Among 14 crystals that contain antimony, one with a minimum direct gap of 0.906 eV (tolerance 0.060 eV) is sought. Each candidate is calculated in turn at the LAK level in VASP. The input structures were relaxed with PBEsol prior to this work. For all candidates the mean atomic mass is available in advance:

\begin{tabular}{lr}
\hline
candidate & mean atomic mass (u) \\
\hline
AlInSbAs (Pmm2) & 84.6 \\
GaAlSb2 (P3m1) & 85.1 \\
AlBSbP (P3m1) & 47.6 \\
Al2In4Sb3As3 (P3m1) & 91.9 \\
Al2GaSb3 (Imm2) & 81.5 \\
InAlSb2 (Pmn2\_1) & 96.3 \\
Ga2InSb2P (I-4m2) & 88.1 \\
Al3GaInSb5 (Imm2) & 87.4 \\
NaSbS3 (R3c) & 48.2 \\
BiSbTe2Se (Cm) & 133.0 \\
Li2TaSbO6 (R-3) & 41.3 \\
Ga2InSb2As (Imm2) & 95.5 \\
Al3Ga2Sb2As3 (R3m) & 68.9 \\
Ga2SbP (I-42d) & 73.0 \\
\hline
\end{tabular}

In earlier results for crystals that contain antimony, mean atomic mass and minimum direct gap mostly change in opposite directions. Candidates are chosen accordingly.

First run: Al2In4Sb3As3, with a minimum direct gap of 0.231 eV. Since the value is below the target, Ga2SbP is chosen next for its lower mean atomic mass of 73.0 u. It yields 1.642 eV. The linear estimate is a mean atomic mass of about 82.9 u. Among the candidates not yet calculated, Al2GaSb3 is closest with 81.5 u. It gives 1.636 eV. The result exceeds the target. The next candidate has a higher mean atomic mass: Ga2InSb2P (88.1 u), which gives 0.600 eV. A linear estimate from the last two results gives a mean atomic mass of roughly 86.2 u. The closest remaining candidate is GaAlSb2 (85.1 u), with a result of 0.871 eV. This meets the target of 0.906 eV, so the search ends with this crystal after five runs.